Among 12 crystals that contain gold, we seek one whose density of states near the Fermi level is 0.340 states/eV per atom, to within 0.030 states/eV per atom. Each candidate is calculated in turn with rVV10, using VASP. The structures on which these results rest had been relaxed with PBEsol beforehand. Each candidate's mean atomic mass is known already, and the table below lists it.

\begin{tabular}{lrr}
\hline
candidate & structure & mean atomic mass (u) \\
\hline
InAuPd6 & P4/mmm & 118.8 \\
Au3PtSn4 & P2/m & 157.6 \\
AlAuPd6 & P4/mmm & 107.8 \\
BaMnAu2 & P4/mmm & 146.6 \\
InAu2Pd3Sn2 & Pmm2 & 133.2 \\
CoAu2Pd3Sn2 & Pmm2 & 126.2 \\
NiAu2Pd3Sn2 & Pmm2 & 126.2 \\
GaAuTeSe & R3m & 118.3 \\
MgAuPd6 & P4/mmm & 107.5 \\
GaAu & Pnma & 133.3 \\
TiCu2Au & P4/mmm & 93.0 \\
V4Au5 & I4/mmm & 132.1 \\
\hline
\end{tabular}

Since earlier results for crystals that contain gold show that a higher mean atomic mass mostly accompanies a lower density of states near the Fermi level, we let the mean atomic mass guide the choice.

1. The first candidate is BaMnAu2. Its density of states near the Fermi level comes out as 0.642 states/eV per atom.
2. The value lies above the target, which points to a crystal with a higher mean atomic mass. For Au3PtSn4, with 157.6 u, the result is 0.345 states/eV per atom.

This meets the requirement, and the search is complete after two runs.